Target: ionisation energy of 4.99 eV, tolerance 0.10 eV, among 12 films with (010) faces. Ionisation energy is computed per candidate, using PBEsol in Quantum ESPRESSO 7.5.

Earlier calculations supply mean nearest-neighbour distance for all candidates, listed below.

```
candidate      crystal structure    film  mean nearest-neighbour distance (Å)
Ta2O5(010)                  Pmmn  19.5 Å                                 1.93
Al2GaN3(010)                Imm2   4.7 Å                                 1.83
SrCa3O4(010)                C2/m   3.4 Å                                 2.16
PbSO3(010)                P2_1/m  10.6 Å                                 1.73
SiGeN2O(010)                  Cc  11.3 Å                                 1.69
AlIn2P3(010)                  Cc  12.2 Å                                 2.41
TaNbO5(010)                   Cm   9.6 Å                                 1.88
Mg2CdO3(010)                Immm   6.7 Å                                 2.15
V2O5(010)                   Pmmn   5.8 Å                                 1.69
YScN2(010)                  C2/m   8.3 Å                                 2.18
K3Na2Cl5(010)               Immm   6.1 Å                                 2.91
Al3InN4(010)                  Cm   8.0 Å                                 1.88
```

Earlier results on films with (010) faces show a trend: where mean nearest-neighbour distance is larger, ionisation energy is mostly lower. Candidates are chosen with this in mind.

Starting point SiGeN2O(010), result 6.64 eV.

This is too high, so a crystal with a larger mean nearest-neighbour distance comes next: YScN2(010), whose mean nearest-neighbour distance is 2.18 Å. It gives 2.96 eV.

The last two points, joined by a straight line, reach the target at mean nearest-neighbour distance ≈ 1.91 Å. Next Ta2O5(010) (1.93 Å): 5.64 eV.

The result is above target, so Mg2CdO3(010), with a larger mean nearest-neighbour distance of 2.15 Å, is next. It gives 5.06 eV.

This crystal meets the target within tolerance. The search stops here.